The longitudinal speed of sound across crystals of space group P2/m and the search for a chosen value

This section seeks, among 8 crystals of space group P2/m, a crystal whose longitudinal speed of sound equals 5.71 km/s to within 0.20 km/s, with each candidate calculated in turn using PBE as implemented in VASP. The table below gives the volume per atom of the candidates, taken from earlier calculations.

| candidate | volume per atom (Å³) |
|---|---|
| HfSi3O8 | 9.154 |
| Al2CuAg | 15.402 |
| ZrSi3O8 | 9.238 |
| Si3SnO8 | 9.095 |
| ScAlIn2N4 | 11.559 |
| Ta2VMn | 15.273 |
| InCu2BiO4 | 15.941 |
| CrFeB8 | 7.287 |

The choice of candidates is guided by earlier results for crystals of space group P2/m, in which the longitudinal speed of sound is mostly lower where the volume per atom is larger. For the first candidate, ZrSi3O8, the result is 9.98 km/s. The result is too high, so a candidate with a larger volume per atom is needed, and Ta2VMn, at 15.273 Å³, gives 4.86 km/s. Since this is too low, a crystal with a smaller volume per atom is taken next: ScAlIn2N4, with a volume per atom of 11.559 Å³, which gives 7.15 km/s. Across the three runs carried out, no crystal met the requirement. The guiding rule and the values already obtained indicate that the desired volume per atom should lie between 11.559 Å³ and 15.273 Å³, and because none of the untried candidates falls inside these bounds, the search was brought to an end. The nearest value was found for Ta2VMn, namely 4.86 km/s.